This section looks for the strain along [010] under uniaxial stress at which Ta2O5 (Cmmm) has a maximum zone-centre phonon frequency without LO shift of 812.27 cm⁻¹. A deviation of 5.00 cm⁻¹ is allowed. The calculations use PBEsol in CP2K. Runs are possible only at the following settings: -2, -1, 0, +1 and +2 %.

The first run, at 0 %, gives 845.14 cm⁻¹. This is too high. One result is not enough to tell which way to change the setting. I therefore tried +2 %, which gives 809.27 cm⁻¹. The result matches 812.27 cm⁻¹ within the tolerance. So the search stops after two runs. An interpolation between the runs gives about +1.83 % for exactly 812.27 cm⁻¹.